Which of 12 crystals of two elements has a maximum zone-centre phonon frequency without LO shift of 180 cm⁻¹, within 10 cm⁻¹? I calculated the maximum zone-centre phonon frequency without LO shift for one candidate at a time, using PBE in GPAW 26.7.0.

The candidates and their known mean atomic masses are as follows.

| candidate | structure | mean atomic mass (u) |
|---|---|---|
| CuRh | CsCl type | 83.2 |
| Ca3In | Fm-3m | 58.8 |
| RbH | P6_3/mmc | 43.2 |
| Li2Ag | P6/mmm | 40.6 |
| MoSi2 | P6_422 | 50.7 |
| Si5Sn3 | P-43m | 62.1 |
| ScAl3 | Cu3Au type | 31.5 |
| BaSi2 | CdI2 type | 64.5 |
| MnSe | NiAs type | 67.0 |
| LuS | rock salt | 103.5 |
| AlN | zinc blende | 20.5 |
| PtGe | P2_13 | 133.9 |

For crystals of two elements, earlier results show a lower maximum zone-centre phonon frequency without LO shift mostly in those with a higher mean atomic mass. The search follows this. I started with LuS. Its maximum zone-centre phonon frequency without LO shift comes out as 270 cm⁻¹. The value is too high, so a higher mean atomic mass is needed. PtGe, at 133.9 u, gives 179 cm⁻¹. That meets the target of 180 cm⁻¹, and the search stops after two runs.